This search asks which of 11 crystals that contain thallium reaches a formation energy of -1.00 eV/atom, within 0.09 eV/atom. We use PBEsol in GPAW 26.7.0 and calculate one candidate at a time.

The mean atomic mass is already known for every candidate and is listed in the table below.

\begin{tabular}{lrr}
\hline
candidate & structure & mean atomic mass (u) \\
\hline
RbTlTe & Pnma & 139.1 \\
TlPbCl3 & Pnma & 103.6 \\
Tl3Ge & P6\_3/mmc & 171.4 \\
TlCuI3 & P6\_3/mmc & 129.7 \\
MnTl4SnF12 & R-3m & 67.7 \\
TlBAsP & R3m & 80.3 \\
CaScTlN2 & R3m & 63.5 \\
NaTlH2O2 & Pm & 43.6 \\
AlTlCu & Fmmm & 98.3 \\
CsHfTlF6 & P3m1 & 70.0 \\
ZnTl3 & Imm2 & 169.6 \\
\hline
\end{tabular}

Among crystals that contain thallium, earlier results show that the formation energy is mostly higher when the mean atomic mass is higher. This guided which candidate we tried. The first candidate is ZnTl3, and its formation energy comes out as 0.12 eV/atom. That is too high. The next candidate should have a lower mean atomic mass, so we choose TlCuI3, with 129.7 u, and obtain -0.41 eV/atom. The last two results define a straight line, which meets the target at a mean atomic mass of about 85.3 u. Of the remaining candidates, TlBAsP with 80.3 u is nearest to this, and it gives 0.34 eV/atom. Against the rule of thumb, TlBAsP takes us further from the target. The mean atomic mass is clearly not the whole story, but the search goes on. We need to bring the value down, so the next crystal should have a lower mean atomic mass. We pick CaScTlN2 (63.5 u) and get -0.90 eV/atom. This is too high, so we next take a crystal with a lower mean atomic mass: NaTlH2O2, whose mean atomic mass is 43.6 u. It gives -1.04 eV/atom. This is the crystal we were looking for, so the search ends here after five runs.